Which of 9 films that contain boron has a work function of 4.22 eV, within 0.05 eV? We calculate the work function with LDA in CP2K, one candidate at a time. The following table collects the mean nearest-neighbour distance of the candidates, as earlier calculations give it.

| candidate | crystal structure | film | mean nearest-neighbour distance (Å) |
|---|---|---|---|
| ZrB12(001) | Fm-3m | 3.7 Å | 1.73 |
| CaGeBP(100) | P4/nmm | 10.0 Å | 2.18 |
| Ga2BSb2As(100) | Imm2 | 5.9 Å | 2.26 |
| LaB6(110) | Pm-3m | 5.8 Å | 1.85 |
| BAs(110) | zinc blende | 5.1 Å | 2.02 |
| Co2MoB4(100) | Immm | 7.6 Å | 1.89 |
| Ni2B(100) | I4/mcm | 7.4 Å | 1.98 |
| LaCo2B2(100) | I4/mmm | 7.1 Å | 2.10 |
| Mn3BP2(100) | – | 8 Å, B at the surface | 2.13 |

To choose among the candidates, the search uses what earlier results show for films that contain boron, namely that a larger mean nearest-neighbour distance mostly comes with a smaller work function.

A first calculation for LaB6(110) yields 5.21 eV. This is too high, so the next candidate has a larger mean nearest-neighbour distance: LaCo2B2(100), with 2.10 Å. It gives 4.24 eV. This crystal is therefore the one the search looks for.